# The lattice parameter a of NbP (I4_1md) as a function of the share of P replaced by As

For NbP (I4_1md), the lattice parameter a depends on the share of P replaced by As. The aim is a lattice parameter a of 3.412 Å, within 0.006 Å. We calculate it with PBEsol in the unnamed code. Only the settings 0, 25, 50, 75 and 100 % can be computed. Values between them are not available.

We begin at 25 %. The result is 3.351 Å. The result lies too low. A single run cannot tell us the direction. A second run at 50 % gives 3.381 Å.

The last two runs define a straight line. It meets the target at roughly 76 %. The closest setting available is 75 %, with a result of 3.410 Å. The target of 3.412 Å is thus met. The search required three runs.